This section searches 12 crystals that contain boron for one with a mean nearest-neighbour distance of 2.42 Å to within 0.02 Å, calculating the mean nearest-neighbour distance of each candidate in turn with r2SCAN in the unnamed plane-wave code. For all candidates the mean atomic mass is available in advance, as listed below.

```
candidate      structure  mean atomic mass (u)
K2InBO4            F-43m                 33.48
LiAgB2Se4            I-4                 56.54
Sc4InBP6            P3m1                 40.94
Al2NiB6             R-3m                 19.72
Pt2B              P4/mmm                133.66
CoMo3B3             Cmcm                 54.17
AlBSb2              P3m1                 70.33
BaCaRuBO6          F-43m                 38.53
LuNi2B2C          I4/mmm                 54.33
Sc3Al3Ga5BN12       P31m                 30.97
GaB5Sb5As             Cm                 67.29
BC2N                Pmm2                 12.21
```

For crystals that contain boron, earlier results indicate that the mean nearest-neighbour distance is mostly larger when the mean atomic mass is higher. This is used to select candidates. Starting with CoMo3B3 gives 2.09 Å. Below target, so the next choice is AlBSb2, with a higher mean atomic mass of 70.33 u. It yields 2.41 Å. This meets the target within the tolerance, and the search among the crystals ends here.